This part of the data set looks for a crystal among 10 crystals of space group P6/mmm that contain zinc whose shear modulus is 49.6 GPa, to within 0.9 GPa. Candidates are calculated one after the other with PET-OMAD-S in UPET. The following table lists the candidates together with their volume per atom, which earlier calculations had already provided.

| candidate | volume per atom (Å³) |
|---|---|
| YZn5 | 16.2 |
| CaZn5 | 16.7 |
| LaZn3Si2 | 17.5 |
| SrZn5 | 17.8 |
| ZnBe5 | 9.2 |
| SrZn3Cu2 | 16.7 |
| SrZn2Cu3 | 16.3 |
| LaZn5 | 17.3 |
| NaZn2 | 17.9 |
| LiZn2 | 14.3 |

The choice of candidates followed a trend seen in earlier results for crystals of space group P6/mmm that contain zinc, where a larger volume per atom mostly comes with a lower shear modulus.

The search starts with SrZn5, whose shear modulus comes out at 34.1 GPa. That result is too low, so the next candidate is a crystal with a smaller volume per atom: YZn5, whose volume per atom is 16.2 Å³. It gives 50.1 GPa. With this the search ended, since this crystal meets the target of 49.6 GPa, after two runs in total.